This memo sets out a search among 12 single layers for a maximum atomic spin moment of 2.559 μB within 0.100 μB, calculating one candidate at a time with LDA in VASP. Earlier calculations give the following values of density of states near the Fermi level for the candidates.

```
candidate  DOS within 0.2 eV of the Fermi level (states/eV per atom)
TaVSnS6                                                        0.513
FeCl2                                                          0.701
VSe2                                                           0.746
CrTe2                                                          0.750
CrCoS2Br2                                                      0.239
VPtSn2S8                                                       0.299
TaVPtS6                                                        0.583
V2SeS3                                                         0.950
TaVPdS6                                                        0.690
CoWS2Br2                                                       0.843
HfVSeS3                                                        0.602
NbVSe4                                                         0.952
```

Past results for single layers suggest that a higher density of states near the Fermi level mostly means a smaller maximum atomic spin moment, and this is used to guide the search. Starting with NbVSe4, the maximum atomic spin moment comes out at 0.002 μB. Next comes TaVSnS6, chosen for its lower density of states near the Fermi level of 0.513 states/eV per atom because the last result was too low, and it yields 0.733 μB. The value falls short of the target. We therefore moved to CrCoS2Br2, whose density of states near the Fermi level is lower at 0.239 states/eV per atom, and obtained 2.636 μB. That matches the target of 2.559 μB, so this is the crystal being looked for.